This search examines 12 crystals that contain tin for an elastic constant C33 of 73 GPa, with a tolerance of 6 GPa. Each candidate is calculated individually with MACE-MPA-0, using MACE 0.3.16. The volume per atom of each candidate is known from earlier calculations and is listed below.

\begin{tabular}{lr}
\hline
candidate & volume per atom (Å³) \\
\hline
V2GeSnC2 (P3m1) & 15.2 \\
ZnIn2SnO6 (R3) & 12.5 \\
Sn5Te4Se (I4/mmm) & 31.7 \\
SrCdSnH2 (P3m1) & 19.1 \\
CuPdSn2 (P-3m1) & 20.1 \\
Co3Ag3Sn2 (R3m) & 16.4 \\
Ge2SnPb (P-4m2) & 30.3 \\
HgSnSe2 (R-3m) & 25.9 \\
Ge3SnTeSe3 (P4/mmm) & 25.1 \\
Ru4Si3Sn (R3) & 14.4 \\
CdCu3SiSnO8 (R3m) & 11.7 \\
GeSnPb2 (P-4m2) & 35.5 \\
\hline
\end{tabular}

The choice of candidates is guided by earlier results for crystals that contain tin, in which a larger volume per atom mostly accompanies a lower elastic constant C33. The first calculation, for ZnIn2SnO6, gives 191 GPa. Since the result is too high, the search moves to a larger volume per atom. The candidate HgSnSe2, whose volume per atom is 25.9 Å³, gives 69 GPa. This result matches the target within the tolerance, so the crystal is the one being looked for. The search required two runs.